Among 8 crystals of four elements, we look for a shear modulus of 28.22 GPa, within 5.00 GPa. Calculations with PET-MAD-S 1.6 in UPET test the candidates one after another.

We start from earlier calculations. They give the following mean nearest-neighbour distance for the candidates.

| candidate | structure | mean nearest-neighbour distance (Å) |
|---|---|---|
| Cd2Sn2Se3S | R3m | 2.8558 |
| Ta2Nb2WC5 | R-3m | 2.2173 |
| Zr2NbCN2 | Immm | 2.2650 |
| MgZn3Hg2Se6 | Cc | 2.5003 |
| NaLiGa2Te4 | P-42c | 2.7019 |
| Zr3V2Ru3Si | P-6 | 2.5889 |
| ZrTaNb2N4 | R3m | 2.1959 |
| AlGaBiSb | Pmm2 | 2.6984 |

A rule from earlier results applies to crystals of four elements. Those with a larger mean nearest-neighbour distance mostly have a lower shear modulus. So the mean nearest-neighbour distance guides the choice.

The first candidate is Ta2Nb2WC5. Its shear modulus comes out at 136.02 GPa.

The value is above the target. Next is NaLiGa2Te4, with a larger mean nearest-neighbour distance of 2.7019 Å. It gives 10.12 GPa.

Linear estimate: mean nearest-neighbour distance near 2.6322 Å. Of the remaining crystals, Zr3V2Ru3Si is closest (2.5889 Å). The calculation gives 45.98 GPa.

The linear estimate is a mean nearest-neighbour distance of about 2.6449 Å. Nearest among the rest is AlGaBiSb, with 2.6984 Å. Its result is 25.70 GPa.

Close enough. This is the crystal with a result near 28.22 GPa, and no more candidates are needed.